# Lattice parameter a of WMo6C7 (P-6m2) as a function of pressure

Using MACE 0.3.16 with MACE-MPA-0, runs for WMo6C7 (P-6m2) at different values of pressure are made until the lattice parameter a comes within 0.0009 Å of 2.8635 Å. Runs can be done at 0, 2, 4 and 6 GPa only.

At 0 GPa, the first calculation returns 2.8807 Å. Current result is too high, and pressure usually shortens the lattice parameters. That points to 4 GPa, which comes out at 2.8689 Å. Fitting a straight line to the last pair of runs points to about 5.8 GPa. At 6 GPa, the nearest setting on offer, the result is 2.8632 Å. This meets the tolerance. Search finished.